Selection among crystals that contain lead by effective electron mass

Among 10 crystals that contain lead, which one has an effective electron mass of 0.667 mₑ, to within 0.020 mₑ? Candidates are calculated one after the other with PW91 in SIESTA.

The table below lists the previously calculated minimum direct gap for each of the candidates.

```
candidate,structure,minimum direct gap (eV)
Cu2PbO2,C2/c,0.750
YTaPb2O6,Amm2,2.954
Pb6SeS5,P-6m2,1.364
SrTi2PbO6,Fm-3m,1.869
BaZr2PbO6,Pmm2,3.468
Ba2GePbF12,C2/m,2.586
ZrAl2PbO6,P4/mmm,2.599
Sr2HfPbO6,I4/m,1.776
Ba2HfPbO6,Fm-3m,1.583
Ba2TiPbO6,Fm-3m,1.008
```

Earlier results for crystals that contain lead show that those with a larger minimum direct gap mostly have a larger effective electron mass. This relation is used to guide the choice of candidates.

The search begins with YTaPb2O6. Its effective electron mass is calculated to be 0.430 mₑ. Being below the target, this result points to a crystal with a larger minimum direct gap. BaZr2PbO6, whose minimum direct gap is 3.468 eV, gives 0.663 mₑ. With this result the search is complete after two runs. The crystal matches 0.667 mₑ within the tolerance.